For ZnSnP2 (I-42d), we vary the share of Sn replaced by Si until the volume per atom matches 19.641 Å³ within 0.200 Å³. All runs use r2SCAN in VASP. The available settings are limited to 0, 25, 50, 75 and 100 %.

Our starting point is 50 %, with a result of 20.655 Å³. This is too high, and a single run does not show which way to go, so we add a run at 0 %. It gives 22.567 Å³. A straight line through the last two runs reaches the target at about 77 %. The nearest available setting is 75 %, which gives 19.759 Å³. This meets the target: at 75 %, the value is 19.759 Å³, after three runs in total.